We want to find, among 10 films with (10-10) faces that contain tellurium, one with a density of states near the Fermi level of 0.403 states/eV per atom, give or take 0.020 states/eV per atom. Candidates are calculated one after another with PBE in GPAW. The mean nearest-neighbour distance of each candidate is already known from earlier calculations and is listed below.

| candidate | crystal structure | film | mean nearest-neighbour distance (Å) |
|---|---|---|---|
| Pt3Te4Se2(10-10) | – | 10 Å, Se at the surface | 2.6277 |
| CoNiTe4(10-10) | P-3m1 | 6.6 Å | 2.5076 |
| MnFeTe2(10-10) | P-3m1 | 3.6 Å | 2.6684 |
| Pt2Te3Se(10-10) | – | 14 Å, Se at the surface | 2.6438 |
| CrTe(10-10) | NiAs type | 3.6 Å | 2.8047 |
| Pt3Te4S2(10-10) | – | 10 Å, S at the surface | 2.5599 |
| PtTe2(10-10) | – | 14 Å, Te at the surface | 2.6820 |
| PdTe2(10-10) | CdI2 type | 14.2 Å | 2.6800 |
| IrTe2(10-10) | CdI2 type | 3.4 Å | 2.5854 |
| Pt2Te3S(10-10) | – | 14 Å, S at the surface | 2.6073 |

Previous results for films with (10-10) faces that contain tellurium point to a trend: a larger mean nearest-neighbour distance mostly comes with a lower density of states near the Fermi level. The search follows this trend.

1. A first calculation, for Pt3Te4S2(10-10), yields a density of states near the Fermi level of 0.621 states/eV per atom.
2. Too high, then, so we look for a larger mean nearest-neighbour distance and pick Pt3Te4Se2(10-10) (2.6277 Å). The result is 0.629 states/eV per atom.
3. Against the rule of thumb, Pt3Te4Se2(10-10) ends up further from the target. The mean nearest-neighbour distance is therefore only part of the picture, and the search continues. Since the value is too high, a crystal with a larger mean nearest-neighbour distance comes next. That is PtTe2(10-10), at 2.6820 Å, and it yields 0.401 states/eV per atom.

This is the crystal we were looking for, so the search ends here.